In this part we want to find which of 13 films that contain silicon has a work function of 3.80 eV, within 0.06 eV. The work function is calculated for one candidate at a time with LDA in VASP. The table below lists the mean nearest-neighbour distance of each candidate, taken from earlier calculations.

```
candidate,crystal structure,film,mean nearest-neighbour distance (Å)
ZrTiSi4(010),Amm2,3.6 Å,2.42
Hf2Si(101),I4/mcm,6.0 Å,2.66
SrCuAgSi(11-20),R3m,8.4 Å,2.57
Zr2Ti3Si5(010),–,"10 Å, Zr at the surface",2.61
TiTaSi4(100),Pmma,7.1 Å,2.45
Ni2SiGe(010),Pmc2_1,16.8 Å,2.26
AlMoSi(001),–,"8 Å, Al at the surface",2.57
La2NiSi3(11-20),P-6m2,8.1 Å,2.51
Co2PdSi6(10-11),P-3m1,9.3 Å,2.28
HfTiSi2(010),P2_1/m,3.7 Å,2.51
MoSiGe(110),I4mm,11.4 Å,2.55
WSi2(110),I4/mmm,4.5 Å,2.52
PdPtSi2(100),Pmn2_1,5.3 Å,2.37
```

Previous results for films that contain silicon suggest that the mean nearest-neighbour distance and the work function tend to move in opposite directions: a larger mean nearest-neighbour distance mostly means a smaller work function. We let this guide our choice.

For Hf2Si(101), our first candidate, we get a work function of 3.69 eV. Since this is too low, the next candidate should have a smaller mean nearest-neighbour distance. We chose SrCuAgSi(11-20) (2.57 Å) and got 3.82 eV. This crystal fits the target of 3.80 eV, and the search ends after two runs.